**Finding the pressure that gives ZrAg (P4/nmm) its wanted change in volume per atom**

This search targets a change in volume per atom of -4.69 %, within 0.30 %, for ZrAg (P4/nmm). The variable is the pressure, and r2SCAN calculations in the unnamed code supply each value. Runs are available at 3, 6, 9 and 12 GPa and at no other settings.

The search starts at 12 GPa, where the result is -8.25 %. Because the opening run already sits at the end of the range and falls short of the target, the search can only continue in one direction. The next run uses 9 GPa and yields -6.51 %. The two most recent runs define a straight line that meets the target at about 5.9 GPa. The run at 6 GPa, the nearest available setting, gives -4.59 %. The value now falls within the tolerance, which ends the search after three runs.